The net spin moment per atom of Ni (fcc) should come to 0.72 μB, within 0.01 μB. I searched for the thickness of a film with (110) faces that does this, using PBEsol in SIESTA. The structures were relaxed first, with PBE. These calculations used them as they were. The calculations can only be done at 3.7, 6.2, 8.7 and 11.2 Å, so those are the values to pick from.

The starting point was 3.7 Å, which gave 0.77 μB.

My first run was at an end of the range. The value came out too high. That leaves settings on one side only, so I moved to 8.7 Å. It gives 0.69 μB.

3.7 Å and 8.7 Å give results on either side of the target. So I went to 6.2 Å in between, which gave 0.72 μB.

This lies within the tolerance of the target. The search took three runs.